## Search among crystals of space group P6_3mc for a chosen minimum direct gap

Which of 9 crystals of space group P6_3mc has a minimum direct gap of 2.74 eV, within 0.20 eV? The minimum direct gap is calculated for one candidate at a time with r2SCAN in GPAW.

The volumes per atom of the candidates come from earlier calculations. They are as follows.

\begin{tabular}{lr}
\hline
candidate & volume per atom (Å³) \\
\hline
ZnS & 19.410 \\
K6ZnTe4 & 38.713 \\
K6ZnSe4 & 31.942 \\
H4NF & 9.910 \\
K6ZnS4 & 28.505 \\
Al2BN3 & 9.009 \\
Na6ZnS4 & 21.399 \\
SiGe & 21.442 \\
Cd2SeS & 26.985 \\
\hline
\end{tabular}

For crystals of space group P6_3mc, the minimum direct gap mostly falls as the volume per atom rises. Earlier results show this. The choice of the next candidate follows it.

Starting with K6ZnSe4 gives 2.11 eV. The result is below the target. The next candidate should have a smaller volume per atom. K6ZnS4, at 28.505 Å³, gives 2.40 eV. A straight line through the last two results puts the target at a volume per atom of about 24.475 Å³. Of the candidates left, Cd2SeS comes nearest, with 26.985 Å³. It gives 1.17 eV. The run for Cd2SeS went the wrong way. The volume per atom evidently does not settle the outcome by itself. To raise the value, you take ZnS, with a smaller volume per atom (19.410 Å³), and obtain 2.75 eV. This crystal is the one sought. The search ends.